Suppose we need the density of states near the Fermi level of WP2 (C2/m) to be 0.54 states/eV per atom, within 0.01 states/eV per atom. Calculations with PBE in GPAW tell us which thickness of a film with (100) faces achieves this. Calculations are available only at the following settings: 3.7, 7.4, 11.2 and 14.9 Å.

A first calculation at 3.7 Å yields 0.58 states/eV per atom. Starting at the limit of the range, the first run gave too high a value. The remaining settings all lie on one side of it. Of these, 7.4 Å comes next. Its run gives 0.54 states/eV per atom. Since this agrees with 0.54 states/eV per atom within the tolerance, the search is complete after two runs.